The question here is simple: which biaxial strain in the (001) plane gives Sr2TiO4 (I4/mmm) a minimum direct gap of 2.212 eV, to within 0.007 eV? We answer it step by step with PBEsol calculations in VASP 6.6.1. We are limited to a fixed set of settings here, namely -3, -2, -1 and 0 %, so no other values can be chosen.

Our first calculation is at −1 %. The result is 2.163 eV.

Too low, then. One run alone does not show the direction, so we also run at −2 %, which gives 2.208 eV.

This is within the tolerance, so the search ends here.